# A search among crystals of space group R3m for a prescribed elastic constant C13

Among 10 crystals of space group R3m, one with an elastic constant C13 within 3.0 GPa of 95.4 GPa is sought. Calculations are performed with PET-OMat-S+D3(BJ) in UPET for a single candidate at a time.

For each candidate, the volume per atom is available from earlier calculations. The values are as follows.

| candidate | volume per atom (Å³) |
|---|---|
| MgZnSe2 | 24.260 |
| Sb2Te2S | 29.012 |
| Ti2BrN2Cl | 15.295 |
| YSc4Al2N7 | 10.797 |
| Bi3Sb5 | 32.126 |
| Ti2GaNi2P | 14.010 |
| Al7Sb3As4 | 25.407 |
| TaVMo2O11 | 15.067 |
| BiSbSe3 | 27.368 |
| In4AsP2N | 23.679 |

Among crystals of space group R3m, a larger volume per atom has in earlier results mostly gone with a lower elastic constant C13, and the selection is guided accordingly.

1. The search begins with MgZnSe2, which gives 35.7 GPa.
2. This is too low, so a crystal with a smaller volume per atom is taken next. The choice is YSc4Al2N7, with a volume per atom of 10.797 Å³, and it gives 92.4 GPa.

It is thus the crystal that was sought, and the search ends here.